## Which biaxial strain in the (0001) plane gives ZnCdHgTe3 (P3m1) the wanted density

Which biaxial strain in the (0001) plane puts the density of ZnCdHgTe3 (P3m1) at 6.766 g/cm³, allowing 0.020 g/cm³ either way? Runs with PBEsol in the unnamed plane-wave code provide the answer. The calculations could be run only at -3.6, -2.4, -1.2 and 0 %.

The first run, at 0 %, gives 6.555 g/cm³. So far the value is too low. Physics tells us that stretching a crystal usually lowers its density. That points the search toward -1.2 %. The run there gives 6.654 g/cm³.

Drawing a straight line through the last two results points to about -2.6 %. The closest setting we can use is -2.4 %. It gives 6.755 g/cm³. This meets the target closely enough, and the search ends.